**Finding the pressure for a set change in volume per atom in BaSrZrHfO6 (Pmmm)**

At which pressure does the change in volume per atom of BaSrZrHfO6 (Pmmm) come to −4.96 %, within 0.20 %? Calculations with LDA in the unnamed plane-wave code answer this. Runs are possible at 2.5, 5, 7.5 and 10 GPa only.

Starting at 7.5 GPa, the calculation gives −3.77 %.

Too high so far. Since one run cannot show the direction, the search tries 10 GPa next, which gives −4.88 %. This lies within the tolerance, so the search stops here.